Selection among mercury-doped crystals by substitution energy

Problem: which of 15 mercury-doped crystals has a substitution energy of 1.819 eV within 0.200 eV? The substitution energy is calculated one candidate at a time with PET-MAD-S 1.6 in UPET 0.3.1.

Known distance to the site's neighbours of the candidates (earlier calculations):

| candidate | crystal structure | defect | mean distance to neighbours (Å) |
|---|---|---|---|
| SrAg4BiSb | R3m | Hg-doped, cell of 28 atoms | 3.220 |
| Al2Ga4As5N | Pm | Hg-doped, cell of 24 atoms | 2.538 |
| AlGaSbP | I2_12_12_1 | Hg-doped, cell of 32 atoms | 2.648 |
| GaCuS2 | R-3m | Hg-doped, cell of 28 atoms | 2.699 |
| In | I4/mmm | Hg-doped, cell of 32 atoms | 3.334 |
| InAgSe2 | I-42d | Hg-doped, cell of 40 atoms | 2.661 |
| GaP | wurtzite | Hg-doped, cell of 36 atoms | 2.482 |
| Hf2GaSb3 | P-4m2 | Hg-doped, cell of 24 atoms | 2.958 |
| Al4AsP3 | Amm2 | Hg-doped, −1.2% biaxial strain in the (001) plane, cell of 32 atoms | 2.514 |
| AlGa2In2As5 | R3m | Hg-doped, cell of 30 atoms | 2.588 |
| ScGaInSb3 | I4mm | Hg-doped, cell of 30 atoms | 2.953 |
| Al5GaPN5 | P3m1 | Hg-doped, cell of 36 atoms | 2.266 |
| In5As3P2 | Imm2 | Hg-doped, cell of 30 atoms | 2.598 |
| MgCd3 | P6_3/mmc | Hg-doped, cell of 24 atoms | 3.098 |
| SrTe | rock salt | Hg-doped, cell of 32 atoms | 3.269 |

The choice is guided by earlier results for mercury-doped crystals, in which a larger distance to the site's neighbours was mostly accompanied by a lower substitution energy.

1. Run 1: Hg-doped AlGaSbP, 1.004 eV.
2. The value is below the target, which calls for a smaller distance to the site's neighbours. Hg-doped GaP, at 2.482 Å, gives 1.787 eV.

The tolerance is met, and this crystal is the one looked for. The search took two runs.